To see at which biaxial strain in the (001) plane CoSbS (P2_13) attains a density of 7.603 g/cm³, within 0.010 g/cm³, we run a sequence of calculations with PBEsol in VASP 6.6.1. We should keep in mind that runs can only be made at the following settings: -2.4, -1.6, -0.8 and 0 %.

At 0 %, the starting point, the result is 7.416 g/cm³.
The value so far is too low. Since stretching a crystal usually lowers its density, the next setting should lie on the side this indicates, and so we take -0.8 %, which gives 7.512 g/cm³.
A straight line through the last two runs reaches the target at about -1.56 %. The nearest available setting is -1.6 %, and it gives 7.608 g/cm³.
The result is close enough to the target of 7.603 g/cm³, and no further runs are needed.